# Finding a crystal with a chosen minimum direct gap among crystals of four elements

This section records a search among 8 crystals of four elements for one with a minimum direct gap of 1.999 eV, with a tolerance of 0.100 eV. Candidates are calculated one after another with revPBE using SIESTA. The following table lists the formation energy of the candidates, drawn from calculations carried out earlier.

```
candidate          formation energy (eV/atom)
Sr2HfSnO6 (Fm-3m)                       -2.69
ZrTi2Pb3O9 (Cmmm)                       -2.28
Li2NbVO6 (R3)                           -2.37
Zn2Cd4TeS5 (P3m1)                       -0.67
CdSi2PbO7 (C2)                          -1.70
Ba2TiSnO6 (Fm-3m)                       -2.54
MgCdSeS (Pmm2)                          -0.99
MgTiAl2O6 (R-3)                         -2.77
```

The choice is guided by earlier results for crystals of four elements: within that group, those with a higher formation energy mostly show a smaller minimum direct gap.

First, CdSi2PbO7 is calculated, giving a minimum direct gap of 0.885 eV.

The result is below the target, which points to a crystal with a lower formation energy. Sr2HfSnO6, whose formation energy is -2.69 eV/atom, gives 3.434 eV.

On a straight line through the two latest results, the target corresponds to a formation energy of about -2.13 eV/atom. Among the remaining candidates ZrTi2Pb3O9 is nearest, with -2.28 eV/atom. Its value is 2.176 eV.

Summary of the unsuccessful search: according to the rule used and the results to date, the required formation energy lies between -2.28 eV/atom and -1.70 eV/atom. No candidate left untried falls in that range. Closest value: 2.176 eV, obtained for ZrTi2Pb3O9.